We sought, among 8 point defects in crystals that contain vanadium, one with a gap between filled and empty levels of 0.211 eV, within 0.020 eV. The gap between filled and empty levels was calculated for one candidate at a time, using PBE in VASP. As a starting point, the following table gives the change in volume per atom of each candidate from earlier calculations.

```json
[
  {"candidate": "LiMgVO4", "crystal structure": "Cmcm", "defect": "P-doped, cell of 28 atoms", "change in volume (%)": 5.714},
  {"candidate": "VFeO4", "crystal structure": "Cmcm", "defect": "Sn-doped, cell of 36 atoms", "change in volume (%)": 0.480},
  {"candidate": "VInB2O6", "crystal structure": "R-3", "defect": "Ti-doped, cell of 40 atoms", "change in volume (%)": 0.602},
  {"candidate": "VInO4", "crystal structure": "Cmcm", "defect": "25% Sn", "change in volume (%)": 0.657},
  {"candidate": "RbVCl3", "crystal structure": "P6_3/mmc", "defect": "5.56% S", "change in volume (%)": -0.981},
  {"candidate": "KVH3", "crystal structure": "cubic perovskite", "defect": "Cr-doped, cell of 40 atoms", "change in volume (%)": 0.110},
  {"candidate": "VCdAgO4", "crystal structure": "Pnma", "defect": "Cu-doped, cell of 28 atoms", "change in volume (%)": -1.475},
  {"candidate": "V2O5", "crystal structure": "Pnma", "defect": "N-doped, cell of 28 atoms", "change in volume (%)": -4.051}
]
```

The choice of the next candidate was based on earlier results for point defects in crystals that contain vanadium, in which a larger change in volume per atom mostly accompanies a smaller gap between filled and empty levels.

Starting with VInO4 with 25% Sn, we obtain a gap between filled and empty levels of 0.000 eV.

Being too low, the value calls for a smaller change in volume per atom. For RbVCl3 with 5.56% S, with -0.981 %, the result is 0.203 eV.

The search among crystals stopped here, with the sought crystal identified after two runs.